Here is the search for an electron affinity of 4.3 eV, within 0.1 eV, among 10 single layers. The electron affinity was calculated for one candidate at a time, with optB86b-vdW in VASP. These calculations start from structures relaxed earlier with rev-vdW-DF2. From earlier calculations, the band gap of each candidate is as follows:

<table>
<tr><th>candidate</th><th>band gap (eV)</th></tr>
<tr><td>GeSe</td><td>1.13</td></tr>
<tr><td>MoTe2</td><td>1.11</td></tr>
<tr><td>WTeSe</td><td>1.18</td></tr>
<tr><td>GeS</td><td>1.60</td></tr>
<tr><td>ZrSe2</td><td>0.44</td></tr>
<tr><td>Ge2SeS</td><td>1.39</td></tr>
<tr><td>BN</td><td>4.21</td></tr>
<tr><td>PtSeS</td><td>1.45</td></tr>
<tr><td>GeSnSb4Te8</td><td>0.55</td></tr>
<tr><td>MoTeSe</td><td>1.16</td></tr>
</table>

Within single layers, earlier results point to a smaller electron affinity for those with a larger band gap in most cases, so I used that as a guide.

I started with GeS, which came out at 3.5 eV.

The value falls short, which calls for a smaller band gap. GeSnSb4Te8, with 0.55 eV, gave 4.3 eV.

This crystal fits the target, so no further candidates needed checking.